Which biaxial strain in its plane brings the band gap of CdI2 (single layer) to 2.961 eV, give or take 0.004 eV? The answer comes from r2SCAN calculations in VASP. Results are available for 0, +1, +2 and +3 %, and nowhere in between.

Starting at 0 % gives a value of 2.928 eV. A first run at the edge of the range gave a value that was too low. Because settings remain on one side only, +2 % is tried next. It gives 2.989 eV. Following a straight line through the last two points, the target should be reached near +1.1 %. At +1 %, the closest available setting, the result is 2.963 eV. Since this lies within the tolerance of the target, no further runs are needed.